For BaAgAs (P6_3/mmc), I'm looking for the strain along [0001] under uniaxial stress that gives a uniaxial stress of 0.392 GPa ± 0.070 GPa, using SevenNet-l3i5+D3(BJ) in SevenNet. For this check, the available settings are -1.5, -0.75, +0.75 and +1.5 %, so the answer has to come from one of those.

Run 1 at +1.5 % comes out at 0.741 GPa. The value so far is too high. Since more stretching needs more tensile stress, the next run goes to -0.75 %, which gives -0.359 GPa.

A linear estimate gives about +0.79 %. The closest available setting is +0.75 %, with 0.367 GPa. This one is inside the tolerance, and the search ends with three runs.